**Biaxial strain in the (001) plane as a means of setting the strain normal to the plane of In8As5P3 (Pm)**

At which biaxial strain in the (001) plane does the strain normal to the plane of In8As5P3 (Pm) come to -1.1 %, to within 0.1 %? Calculations with r2SCAN in VASP are used to answer this. Calculations are available only at the following settings: -2, -1, +1 and +2 %.

The first run, at -1 %, gives 0.6 %. So far the result is too high. It is known that a crystal that is stretched in a plane usually gets thinner across it. The search therefore moves to +1 %, which yields -0.6 %.

A linear estimate based on the last two results places the target near +1.8 %. The closest setting that can be used is +2 %, and it yields -1.1 %. This value meets the target of -1.1 % within the tolerance, which concludes the search.